Among 10 crystals that contain sulfur, we seek one whose band gap equals 0.5 eV within 0.1 eV, evaluating the candidates one after another with HSE06@PBE in GPAW 26.7.0. All structures had previously been relaxed with r2SCAN+rVV10, a different method from the one used for the properties. For each candidate, the mean atomic mass is already available, as shown in the following table.

\begin{tabular}{lr}
\hline
candidate & mean atomic mass (u) \\
\hline
Pb2SeS (P4mm) & 131.36 \\
Mo4Te5SeS2 (Cm) & 97.07 \\
Ge4Se3S (Cc) & 69.94 \\
Ge2SeS (P1) & 64.07 \\
W2TeSe2S (Pm) & 114.21 \\
W2Mo2Se7S (P3m1) & 95.37 \\
GeSnSeS (P2\_1/m) & 75.59 \\
W4TeSe4S3 (Pm) & 106.25 \\
SnPS3 (R-3) & 49.17 \\
Ge2Sn2Se3S (Pm) & 81.46 \\
\hline
\end{tabular}

Since earlier results for crystals that contain sulfur show a higher mean atomic mass mostly accompanying a smaller band gap, the search among them relied on this tendency.

Starting with W2TeSe2S, the calculated band gap is 1.2 eV. This is too high, so a crystal with a higher mean atomic mass comes next: Pb2SeS, whose mean atomic mass is 131.36 u. It gives 0.5 eV. This is the crystal that was sought, and the search ends here.